### Crystals that contain aluminium screened for a given band gap

This search went through 11 crystals that contain aluminium to find one with a band gap of 1.78 eV, within 0.10 eV, with the band gap obtained for each candidate in turn from G0W0@PBEsol calculations in VASP. The crystal structures had been relaxed beforehand with PBEsol.

The table below gives the mean atomic mass of every candidate, which was known beforehand.

| candidate | mean atomic mass (u) |
|---|---|
| Al4GaAs5 (I-4) | 55.23 |
| Al2GaSbAs2 (Imm2) | 65.88 |
| AlInO3 (P6_3/mmc) | 37.96 |
| AlInO3 (R-3c) | 37.96 |
| Al3GaO6 (Cm) | 24.67 |
| AlGaO3 (Pm) | 28.94 |
| LaAlO3 (cubic perovskite) | 42.78 |
| Al2GaN3 (I-4m2) | 27.62 |
| Al2Ga2As3P (P-4m2) | 56.14 |
| YAlN2 (R-3m) | 35.98 |
| Al2GaInSe6 (Pm) | 71.23 |

The choice of the next candidate followed earlier results for crystals that contain aluminium, in which a higher mean atomic mass was mostly accompanied by a smaller band gap. First, AlInO3 (P6_3/mmc) was calculated, giving a band gap of 4.10 eV. With the result too high, we chose Al2Ga2As3P, whose mean atomic mass of 56.14 u was higher. Its calculation gave 1.66 eV. Drawing a straight line through the last two results gave a mean atomic mass of about 55.25 u for the target. We chose Al4GaAs5, whose mean atomic mass of 55.23 u was nearest among those left, and obtained 1.88 eV. This was the crystal in question, found after three runs.